### Screening crystals that contain sulfur for a target bulk modulus

This search covers 10 crystals that contain sulfur and targets a bulk modulus of 69.7 GPa within 1.0 GPa. The bulk modulus is calculated for each candidate in turn, with PET-MAD-S 1.6 in UPET 0.3.1. The table below lists the mean nearest-neighbour distance for every candidate, taken from earlier calculations.

| candidate | structure | mean nearest-neighbour distance (Å) |
|---|---|---|
| Au2SnS3 | Imm2 | 2.4106 |
| Cd3Sn2PbS6 | Pm | 2.7225 |
| Pb6TeSe2S3 | C2/m | 2.9343 |
| Al4Cu4Se7S | Imm2 | 2.3636 |
| Cd4TeS3 | Cm | 2.5829 |
| Zn8Te3Se3S2 | Pm | 2.4397 |
| BaNa4S2Cl2 | P4/mmm | 2.7837 |
| Zn3Hg5Se4S4 | Cm | 2.4984 |
| Y6AlGaCd2S14 | P3 | 2.5077 |
| Zn3CdSeS3 | Amm2 | 2.3896 |

For crystals that contain sulfur, earlier results suggest that the bulk modulus is mostly lower where the mean nearest-neighbour distance is larger, and the search follows this trend.

The first result, for Zn3CdSeS3, is 65.9 GPa. The value is too low, and Al4Cu4Se7S, having a smaller mean nearest-neighbour distance of 2.3636 Å, is therefore examined. It gives 69.3 GPa. That matches the target of 69.7 GPa, so this is the crystal sought.